### Search over pressure for a target volume per atom of BaSrNb2O6 (P4/mmm)

At which pressure does the volume per atom of BaSrNb2O6 (P4/mmm) reach 12.924 Å³, within 0.060 Å³? Calculations with PBEsol in Quantum ESPRESSO 7.5 are used to find it. No settings other than 0, 5, 10 and 20 GPa can be run.

The search begins at 20 GPa, which gives 12.122 Å³.

Because pressure lowers the volume per atom, a value that is too low calls for a move toward 5 GPa. That run gives 12.906 Å³.

This is within the tolerance, and the search ends after two runs.